The aim was to find the thickness of a film with (100) faces at which MgSiO3 (C2/m) has a band gap of 4.955 eV, to within 0.006 eV, using HSE06@PBE calculations in GPAW. Before the calculations, the structures were relaxed with a different method, PBE. The available runs are restricted to 5.2, 10.4, 15.6 and 20.8 Å, and intermediate settings were not computed.

A first calculation at 5.2 Å yields 4.569 eV. With the first run at an extreme setting giving too low a value, there was only one way to go, and 10.4 Å was run next, giving 4.853 eV. The last step helped but did not go far enough, so 15.6 Å, further along, came next and gave 4.941 eV. Since the value moved toward the target without reaching it, we went on to 20.8 Å, which yields 4.955 eV. The result falls within the tolerance, so no further runs are needed. In total the search took four runs.